**Finding a suitable longitudinal speed of sound among crystals with the Heusler structure**

One by one, 10 crystals with the Heusler structure are calculated with PET-OMat-S in UPET, with the goal of finding a longitudinal speed of sound of 5.802 km/s within 0.100 km/s. Each candidate's mean nearest-neighbour distance is known from earlier calculations. These values are shown below.

```
candidate  mean nearest-neighbour distance (Å)
ScInCu2                                  2.775
ZnNi2Pb                                  2.682
TaAlRu2                                  2.678
Ac2ZnGe                                  3.373
MgNi2Sn                                  2.670
Hf2TiMo                                  2.910
Ac2ZnSn                                  3.476
Ac2ZnPb                                  3.516
CdCu2Pb                                  2.894
BeAlCo2                                  2.371
```

Earlier results for crystals with the Heusler structure show that those with a larger mean nearest-neighbour distance mostly have a lower longitudinal speed of sound. This trend guides the choice among the candidates.

A first calculation on Ac2ZnSn yields 2.784 km/s. That falls short of the target, which points to a smaller mean nearest-neighbour distance. The next candidate is ZnNi2Pb (2.682 Å), and it yields 3.482 km/s. Being below the target, this result leads us to BeAlCo2, which has a smaller mean nearest-neighbour distance of 2.371 Å. The calculation returns 7.262 km/s. This is too high, so a crystal with a larger mean nearest-neighbour distance is chosen next: TaAlRu2, with a mean nearest-neighbour distance of 2.678 Å. It gives 5.853 km/s. The search thus ends with this crystal, which matches the target of 5.802 km/s within the tolerance. In total it took four runs.